Target: an ionisation energy of 4.439 eV, within 0.200 eV, among 9 films that contain barium. Each candidate is calculated in turn with PBE0@PBE in GPAW. All structures had been relaxed with r2SCAN before these calculations. The band gap of each candidate is known from earlier calculations:

```
candidate         crystal structure    film  band gap (eV)
BaCdAsF(100)                 P4/nmm   4.4 Å           2.10
BaCl2(001)                     Pnma   4.7 Å           7.82
BaZrO3(100)                  I4/mcm   9.0 Å           6.00
CsBaI3(010)                    Pnma   5.2 Å           5.75
Ba2TlPCl2(11-20)              P-6m2   8.9 Å           1.89
BaCd2P2(10-11)                P-3m1   3.4 Å           2.43
BaMgC2O6(11-20)                R-3m   7.5 Å           6.50
BaClF(100)                   P4/nmm  10.9 Å           6.78
Ba2YTaO6(110)                 Fm-3m   6.0 Å           4.32
```

For films that contain barium, earlier results show band gaps and ionisation energies rising together in most cases, and the choice of candidates follows this.

1. First, BaMgC2O6(11-20) is calculated: 8.214 eV.
2. This is too high, so a crystal with a smaller band gap is next: BaCdAsF(100), at 2.10 eV. It gives 4.387 eV.

The result meets the target of 4.439 eV within tolerance, and the search ends with this crystal after two runs.